**Finding the biaxial strain in the (001) plane that gives SiGe2SnO8 (Cmm2) the wanted volume per atom**

We look for the biaxial strain in the (001) plane that gives SiGe2SnO8 (Cmm2) a volume per atom of 9.936 Å³, within 0.030 Å³. Each run is a MACE-MPA-0+D3(BJ) calculation in MACE 0.3.16. The available settings are -2, -1, 0, +1 and +2 %. No other values can be used.

The search starts at 0 %, with a result of 9.787 Å³. So far the result is too low. We use a known fact here: stretching a crystal usually gives it more volume. This points to +2 %, which gives 10.061 Å³.

We draw a straight line through the last two results. It meets the target at about +1.1 %. We run at +1 %, the closest setting we have, and get 9.922 Å³. This is close enough to 9.936 Å³. We stop after three runs.